Finding the biaxial strain in the (100) plane that gives HfTi2VO8 (Cmm2) a target density

To find the biaxial strain in the (100) plane at which HfTi2VO8 (Cmm2) has a density of 5.687 g/cm³ (within 0.009 g/cm³), I ran a series of PET-OMat-S calculations in UPET. No settings other than -1, -0.5, 0, +0.5 and +1 % can be used for the runs.

At 0 %, the calculation gives 5.640 g/cm³. At this point the result is too low. It is known that stretching a crystal usually lowers its density, so the search moves to -1 %. This gives 5.730 g/cm³. Linearly, the target would be reached at about -0.52 %. The nearest setting available is -0.5 %, and it yields 5.685 g/cm³. At -0.5 %, the result of 5.685 g/cm³ meets the target of 5.687 g/cm³. This took three runs.

All of the runs discussed so far are collected in the following table, in the sequence in which they were performed.

\begin{tabular}{lr}
\hline
strain (\%) & density (g/cm³) \\
\hline
0 & 5.640 \\
-1 & 5.730 \\
-0.5 & 5.685 \\
\hline
\end{tabular}